To find a crystal among 13 crystals of space group P2/m with a Young's modulus of 232.1 GPa, within 10.0 GPa, the candidates were calculated one by one with PET-OMat-S, using UPET.

Earlier calculations had provided the volume per atom for every candidate. These values are given in the following table.

| candidate | volume per atom (Å³) |
|---|---|
| TaNb4Ru5 | 16.1 |
| FeCoNiPt | 12.5 |
| NaScZn4As4 | 20.1 |
| Al3Cu2Ru5 | 13.3 |
| Zr2TiN3 | 11.4 |
| TiNb2MoN4 | 10.6 |
| Ni3Cu3Ir2 | 12.4 |
| MnWB8 | 7.9 |
| WMo3N4 | 10.1 |
| VWCN | 9.6 |
| Fe3Co8Pd | 11.5 |
| YSc7N8 | 11.9 |
| Zr5HfN6 | 12.1 |

Earlier results for crystals of space group P2/m showed that those with a larger volume per atom mostly had a lower Young's modulus, and this guided the choice of candidates. Starting with YSc7N8, the Young's modulus was found to be 342.4 GPa. To bring the value down, the search moved to a larger volume per atom: Al3Cu2Ru5, with 13.3 Å³, gave 216.7 GPa. A straight line through the last two results gave about 13.1 Å³ for the volume per atom at the target. The candidate left closest to this was FeCoNiPt, at 12.5 Å³, and it gave 232.9 GPa. This crystal therefore matched the target of 232.1 GPa, and the search was complete after three runs.